This section identifies a crystal among 10 crystals that contain tin whose transverse speed of sound equals 1.122 km/s within 0.080 km/s. Each candidate is calculated in turn with PET-OMat-S in UPET.

The following table gives the known mean atomic mass of each candidate.

| candidate | structure | mean atomic mass (u) |
|---|---|---|
| SnPb2Se3 | P-3m1 | 128 |
| ZrHf2Sn3N8 | C2/m | 65 |
| Si6GeSn2C3 | Cm | 43 |
| NiCuAg4Sn2 | Pm | 99 |
| Si4SnC5 | Cm | 29 |
| In2CdSnAs4 | I-42m | 95 |
| Si3Sn | R3m | 51 |
| PdSnSb2 | R3m | 117 |
| GeSn2S3 | P-3m1 | 68 |
| SiGeSn3 | Pm | 91 |

The choice of candidates follows a trend seen in earlier results for crystals that contain tin. In these, a higher mean atomic mass usually comes with a lower transverse speed of sound.

For Si3Sn, the first candidate, the calculation gives 3.403 km/s. The result lies above the target, which points to NiCuAg4Sn2 with its higher mean atomic mass of 99 u. It yields 1.498 km/s. From a straight line through the two most recent results, the target corresponds to a mean atomic mass of about 108 u. The closest remaining crystal is PdSnSb2 (117 u), with a result of 1.082 km/s. The crystal thus meets the target of 1.122 km/s, and no further candidate is needed.